A target minimum direct gap among crystals that contain sulfur

The runs below search 9 crystals that contain sulfur for one with a minimum direct gap of 1.520 eV, within 0.060 eV. Candidates are taken in turn, and each is calculated with TASK in VASP. The calculations start from crystal structures that had previously been relaxed with rev-vdW-DF2.

For every candidate, the mean atomic mass is known in advance and is listed in the following table.

| candidate | structure | mean atomic mass (u) |
|---|---|---|
| W2SeS3 | P3m1 | 90.5 |
| Li2C2SN2O | Pm | 14.2 |
| AsS | C2/c | 53.5 |
| AlSiS | R-3m | 29.0 |
| Mo2SeS3 | P3m1 | 61.2 |
| Ag2C2SN2O | Pm | 39.5 |
| Cu2C2SN2O | Pm | 28.4 |
| Zr2SeS3 | P3m1 | 59.6 |
| Au2C2SN2O | Pm | 61.8 |

Since earlier results for crystals that contain sulfur show that those with a higher mean atomic mass mostly have a smaller minimum direct gap, the mean atomic mass served as a guide in choosing the next candidate.

A first calculation, for Ag2C2SN2O, returns 3.093 eV. Being above the target, this calls for a higher mean atomic mass. The next candidate is therefore Mo2SeS3, whose mean atomic mass of 61.2 u leads to 1.406 eV. According to a linear estimate based on the last two results, a mean atomic mass of about 59.7 u should meet the target. Of the remaining candidates, Zr2SeS3 lies closest at 59.6 u, and the calculation returns 1.481 eV. This crystal is the one that was looked for, and the search stopped here.